It was to be determined at which biaxial strain in the (110) plane the minimum direct gap of SiO2 (I-42d) comes to 6.126 eV within 0.020 eV. Calculations were performed with the unnamed code at the r2SCAN level. Calculations can be performed only at the following settings: 0, +1.5, +3 and +4.5 %.

The first run, at 0 %, gave 6.556 eV. A value above the target was obtained in the first run, which used a setting at one end of the range. The search is therefore continued on the one remaining side, with +1.5 %. The result is 6.423 eV. According to a straight line through the last two runs, the target lies at about +4.8 %. The closest setting available, +4.5 %, gave 6.128 eV. The target of 6.126 eV is thus met within the tolerance, and the search is ended after three runs.